**A target bulk modulus among crystals of space group F-43m that contain fluorine**

The aim is to find, among 8 crystals of space group F-43m that contain fluorine, one with a bulk modulus of 17.6 GPa to within 0.5 GPa. Each candidate was calculated in turn with PBEsol in GPAW 26.7.0.

For each candidate, the formation energy from earlier calculations is as follows:

| candidate | formation energy (eV/atom) |
|---|---|
| CsNaGeF6 | −2.718 |
| CsKPtF6 | −2.159 |
| CsKSiF6 | −3.150 |
| CsKPdF6 | −2.105 |
| CsKNiF6 | −2.211 |
| NaTlGeF6 | −2.455 |
| CsRbNiF6 | −2.225 |
| RbKNiF6 | −2.217 |

The choice is guided by earlier results for crystals of space group F-43m that contain fluorine: in these, a higher formation energy usually comes with a lower bulk modulus.

1. The search starts with CsKNiF6, giving 19.9 GPa.
2. Above the target, hence a higher formation energy: CsKPdF6, with −2.105 eV/atom, gives 16.4 GPa.
3. A straight line through the last two results puts the target at a formation energy of about −2.141 eV/atom. Of those left, CsKPtF6 comes nearest (−2.159 eV/atom), and it gives 17.4 GPa.

This is the crystal sought, so the search ends here.